A search among crystals of space group Cm for a wanted value of band gap

The aim was to find, among 9 crystals of space group Cm, a crystal whose band gap is 2.01 eV to within 0.10 eV. Each candidate was calculated separately using PBE in CP2K. The crystal structures had been relaxed with LDA before these calculations.

Each candidate's mean atomic mass, which was available beforehand, is given below.

```
candidate,mean atomic mass (u)
TaNb3C2N2,63.96
GaInTe3,113.47
GaInSe3,84.29
Ni3Sn2Sb2,93.86
Zr6HfCN6,58.71
GaInS3,56.14
Al2Ga3InN6,38.50
La3ScO6,55.77
AlB5N6,13.76
```

The choice of the next candidate is guided by earlier results for crystals of space group Cm, in which a higher mean atomic mass mostly coincided with a smaller band gap.

The calculation for Ni3Sn2Sb2, the first candidate, gives 0.00 eV. Since the result is below the target, I chose a crystal with a lower mean atomic mass, namely Zr6HfCN6 (58.71 u), which gave 0.00 eV. Too low, so AlB5N6 was next, as its mean atomic mass of 13.76 u is lower. The result was 4.63 eV. A linear estimate from the last two results points to a mean atomic mass near 39.20 u. The closest remaining candidate is Al2Ga3InN6, at 38.50 u, which gives 2.05 eV. That matches the target of 2.01 eV, so this crystal is the one looked for.